Search over strain along [001] under uniaxial stress for a target uniaxial stress in La3Al3N2O6 (Cm)

Which strain along [001] under uniaxial stress gives La3Al3N2O6 (Cm) a uniaxial stress of 1.877 GPa, within 0.400 GPa? Runs with PET-OMat-S in UPET 0.3.1 are used to find it. Runs are available only at -2.4, -1.2, +1.2 and +2.4 %.

The first setting is +2.4 %. It gives 3.663 GPa. The last result was too high. The next setting was chosen on the side indicated by a known effect. That effect is that more stretching needs more tensile stress. With +1.2 %, the value is 1.871 GPa. The search finished after two runs. The last result is within the tolerance.